At which share of Pd replaced by Ni does the volume per atom of Pd2Ge (P-62m) come to 14.53 Å³, within 0.20 Å³? We answer this with SOGGA calculations in VASP 6.6.1. Calculations are available only at 0, 33.3, 50, 83.3 and 100 %.

The first run, at 33.3 %, gives 13.58 Å³. Since the result falls short of the target and the direction of change is not yet known, a second run follows at 83.3 %, yielding 12.00 Å³. A straight line through the last two runs reaches the target at about 3 %. The nearest available setting, 0 %, gives 14.52 Å³. This value falls within the tolerance, and no further runs are needed.